Using rVV10 in Quantum ESPRESSO, we search for the biaxial strain in the (001) plane at which the band gap of ZrO2 (P4_2/nmc) equals 3.794 eV to within 0.030 eV. In answering this, we are restricted to the settings at which a run can be made, namely 0, +1, +2 and +3 %.

The search opens with a run at 0 %, which gives 3.980 eV. A value that is too high at an end of the range tells us which way to go, since settings exist on one side only. The next step is +2 %, and this run gives 3.591 eV.

By a linear estimate from the last two runs, the target should lie at about +1.0 %. The run at +1 %, the nearest setting available, gives 3.787 eV. The result therefore lies close enough to the target of 3.794 eV, and we stop after three runs.